Target defect formation energy within a group of zinc vacancies

This entry searches 9 zinc vacancies for one with a defect formation energy of 3.2 eV, within 0.1 eV. Candidates are calculated one by one with PET-OMat-S in UPET. The table below gives the outward shift of the neighbours of every candidate. These values come from earlier calculations.

```
candidate,crystal structure,defect,mean outward shift of neighbours (Å)
Zn4CdSeS4,R3m,"Zn vacancy (site 1 of 4), cell of 29 atoms",-0.04
MgZn2CdO4,Cm,"Zn vacancy (site 1 of 2), cell of 31 atoms",0.20
MgZn2Te3,P-4m2,"Zn vacancy (site 1 of 2), cell of 23 atoms",-0.09
Zn3Cd2Se2S3,R3m,"Zn vacancy (site 3 of 3), cell of 29 atoms",-0.07
MgZnO2,C2/m,"Zn vacancy, cell of 47 atoms",0.14
Zn2CdHgS4,P3m1,"Zn vacancy (site 2 of 2), cell of 31 atoms",0.02
ZnO,rock salt,"Zn vacancy, cell of 31 atoms",0.15
ZnBeSe2,P3m1,"Zn vacancy, cell of 35 atoms",-0.15
Mg4ZnO5,R-3m,"Zn vacancy, cell of 39 atoms",0.08
```

In earlier data on zinc vacancies, candidates whose outward shift of the neighbours is larger mostly also have a defect formation energy that is higher. The next pick relies on this. The Zn vacancy in MgZn2Te3 is calculated first. It gives 2.4 eV. That is too low. So the next candidate has a larger outward shift of the neighbours: the Zn vacancy in Zn2CdHgS4, with 0.02 Å. It gives 3.7 eV. By a straight line through the two latest results, the target lies near an outward shift of the neighbours of -0.02 Å. The Zn vacancy in Zn4CdSeS4 is closest among the rest, at -0.04 Å, and gives 3.1 eV. This is the crystal searched for. The search ends.